# MgF2 (rutile): the biaxial strain in the (001) plane that gives a chosen volume per atom

The volume per atom of MgF2 (rutile) is to be brought to 11.62 Å³, within 0.03 Å³, by choosing the biaxial strain in the (001) plane. The calculations use Quantum ESPRESSO with PBE. Calculations can be done at -1.6, -0.8, 0, +0.8 and +1.6 % and at no other setting.

The first run, at -0.8 %, gives 11.25 Å³.

It is known that stretching a crystal usually gives it more volume. With the current value too low, the search continues at +0.8 %, which yields 11.50 Å³.

A straight line through the two latest results crosses the target near +1.57 %. The closest available setting is +1.6 %, and it yields 11.64 Å³.

This agrees with 11.62 Å³ to within the tolerance, and the search is complete.